# Search for a given net spin moment per atom among films with (010) faces

Calculations with r2SCAN in the unnamed code, done one candidate at a time, are used to find which of 10 films with (010) faces has a net spin moment per atom of 1.84 μB within 0.04 μB. Relaxed structures served as input, obtained beforehand with PBEsol.

Earlier calculations give the density of states near the Fermi level of each candidate, as listed below.

\begin{tabular}{lrrr}
\hline
candidate & crystal structure & film & DOS within 0.2 eV of the Fermi level (states/eV per atom) \\
\hline
MnW(010) & Cmm2 & 4.2 Å & 1.00 \\
FeNi3B4(010) & Amm2 & 7.1 Å & 0.35 \\
Mn2CrFeAs4(010) & – & 12 Å, Fe at the surface & 0.57 \\
TiVO4(010) & Pc & 13.7 Å & 0.16 \\
Ti3CrN4(010) & C2/m & 5.9 Å & 0.38 \\
ZrVSe4(010) & Pc & 12.6 Å & 0.39 \\
Ti3CrCN3(010) & Cm & 7.5 Å & 0.37 \\
FeCoNi(010) & Imm2 & 8.8 Å & 0.90 \\
Fe2Ni3PdB3(010) & – & 8 Å, Pd at the surface & 0.51 \\
Fe3NiSi2(010) & Amm2 & 7.8 Å & 0.53 \\
\hline
\end{tabular}

Within films with (010) faces, earlier results link a higher density of states near the Fermi level to a larger net spin moment per atom in most cases, which guides the choice of candidates.

Starting with ZrVSe4(010) gives 0.17 μB. The value is below the target. A candidate with a higher density of states near the Fermi level, FeCoNi(010) at 0.90 states/eV per atom, gives 1.83 μB. This is the crystal the search was looking for, found after two runs.